# A search among crystals that contain sulfur for a crystal with a given band gap

We look for a crystal among 13 crystals that contain sulfur whose band gap is 0.9 eV, to within 0.1 eV. Each candidate is calculated separately with HSE06@PBE, using GPAW. Before these calculations, all structures were relaxed with PBEsol. Each candidate is listed below with its mean atomic mass, which is known in advance.

| candidate | structure | mean atomic mass (u) |
|---|---|---|
| HgPbSeS | R3m | 129.7 |
| Cd8Te6SeS | F-43m | 111.0 |
| Zn2SeS | Pmn2_1 | 60.4 |
| BaHg2Si2S7 | Pc | 68.3 |
| MgHg2S3 | Pmn2_1 | 86.9 |
| In3SbS3 | R3c | 80.3 |
| Li4SO | P4/mmm | 12.6 |
| CsBiS2 | R-3m | 101.5 |
| MgZn2Se2S | I-4m2 | 57.5 |
| InAgTeS | I2_12_12_1 | 95.6 |
| ZnHgSiSe2S2 | P-4 | 73.7 |
| Zn3CdSeS3 | P3m1 | 60.5 |
| ZrHgS3 | R-3c | 77.6 |

For crystals that contain sulfur, earlier results indicate that the band gap is mostly smaller when the mean atomic mass is higher. The next candidate is chosen with this in mind.

1. We begin with Zn2SeS. Result: 2.7 eV.
2. The result is above the target. We therefore choose a candidate with a higher mean atomic mass, namely HgPbSeS (129.7 u), and obtain 0.9 eV.

This crystal is therefore the one we were looking for, and the search ends after two runs.